We sought the strain along [1-100] under uniaxial stress at which the mean nearest-neighbour distance of NiS (NiAs type) reaches 2.3370 Å, within 0.0020 Å. The mean nearest-neighbour distance was calculated with r2SCAN in the unnamed plane-wave code. Only -2.4, -1.6, -0.8 and 0 % are available as settings for the runs.

The run at 0 % gives 2.3637 Å. It is known that stretching a crystal usually moves its atoms apart. The result so far was too high, so the next setting was -0.8 %. This gave 2.3501 Å. A straight line through the last two runs reaches the target at about -1.57 %. The nearest available setting is -1.6 %, which gives 2.3376 Å. The result is close enough to 2.3370 Å, so no further runs were needed.